# Tuning the lattice parameter c of In4SbAsP2 (Pm) by share of In replaced by Al

Aim: the share of In replaced by Al that brings the lattice parameter c of In4SbAsP2 (Pm) to 6.98 Å, within 0.02 Å. Method: PBEsol in VASP. The set of settings I can compute is fixed to 0, 25, 62.5, 87.5 and 100 %, and no other setting can be checked.

I begin with a run at 62.5 % and obtain 7.15 Å. Too high so far. Since a single point does not tell me the direction, I run at 100 % as well and obtain 6.99 Å. That meets the target of 6.98 Å within the tolerance, and the search ends after two runs.